Identifying, among films with (11-20) faces that contain tellurium, a crystal of given electron affinity

This search looks for a crystal with an electron affinity of 3.73 eV, within 0.03 eV, among 13 films with (11-20) faces that contain tellurium. Each candidate is calculated separately with LDA as implemented in GPAW 26.7.0. The calculations used structures previously relaxed with PBEsol. Values of band gap for the candidates, as obtained in earlier calculations, are collected below.

```
candidate,crystal structure,film,band gap (eV)
SnPbTeSe(11-20),R3m,8.8 Å,0.68
GeSnTe2(11-20),C2/m,8.6 Å,0.44
LiInTe2(11-20),P3m1,6.8 Å,1.11
InAuTe2(11-20),P3m1,9.1 Å,0.85
HgCdTe2(11-20),P3m1,4.6 Å,1.85
Cd3TeSe2(11-20),P3m1,8.8 Å,1.20
MgCdTeS(11-20),P3m1,8.6 Å,1.77
Zn2TeSe(11-20),P3m1,10.3 Å,1.60
Al2TeC(11-20),R3m,5.4 Å,0.15
ZnCdTe2(11-20),R3m,8.9 Å,1.56
TlBiTeSe(11-20),R3m,6.5 Å,0.22
ZnTe(11-20),wurtzite,10.7 Å,1.84
MnTe(11-20),wurtzite,4.4 Å,0.28
```

For films with (11-20) faces that contain tellurium, earlier results indicate that the electron affinity is mostly smaller where the band gap is larger. This trend is used to select the next candidate. The first calculation, for MnTe(11-20), gives 4.54 eV. The result is too high. The next candidate therefore has a larger band gap: HgCdTe2(11-20), at 1.85 eV, which gives 3.71 eV. The value is within the tolerance of the target, so this is the crystal that was looked for, and two runs were needed.